**Matching a wanted minimum direct gap within crystals that contain oxygen**

Which of 8 crystals that contain oxygen has a minimum direct gap of 2.80 eV, within 0.20 eV? I worked through them one at a time with DD-r2SCANH calculations in the unnamed code. The structures were relaxed beforehand with r2SCAN, not with the method used for these values.

The table below gives the known mean atomic mass of each candidate.

\begin{tabular}{lr}
\hline
candidate & mean atomic mass (u) \\
\hline
SrBiAsO6 (P312) & 51.95 \\
MgO (CsCl type) & 20.15 \\
MgSiO3 (Cmcm) & 20.08 \\
ZrO2 (P2\_1/c) & 41.07 \\
Hf3SiO8 (Immm) & 57.63 \\
LaBiO4 (C2/c) & 68.65 \\
Cd2SnO4 (Pbam) & 58.22 \\
MgO (zinc blende) & 20.15 \\
\hline
\end{tabular}

Among crystals that contain oxygen, a higher mean atomic mass has mostly gone with a smaller minimum direct gap in earlier results. I relied on that when picking candidates.

I began with SrBiAsO6. Its minimum direct gap comes out at 4.42 eV.

Since the value is too high, the next choice is Cd2SnO4, whose mean atomic mass is higher at 58.22 u. The result is 2.87 eV.

So this is the crystal I was looking for.